At what biaxial strain in the (100) plane does PdPt3Si3Ge (Pm) reach a density of 11.482 g/cm³, to within 0.030 g/cm³? Calculations with PBEsol in Quantum ESPRESSO 7.5 answer this. We can run calculations at -1.5, 0, +1.5 and +3 % and at no other settings.

The first run, at 0 %, gives 11.668 g/cm³. The current value is too high. It is known that stretching a crystal usually lowers its density, so +3 % is the sensible next step. The run at +3 % gives 11.304 g/cm³. A straight line through the last two runs reaches the target at about +1.5 %. The nearest available setting is +1.5 %, which gives 11.496 g/cm³. That is close enough to the target of 11.482 g/cm³, and the search stops after three runs.

Here is the full list of runs from this section, in the order they were run.

```
strain (%)  density (g/cm³)
0                    11.668
3                    11.304
1.5                  11.496
```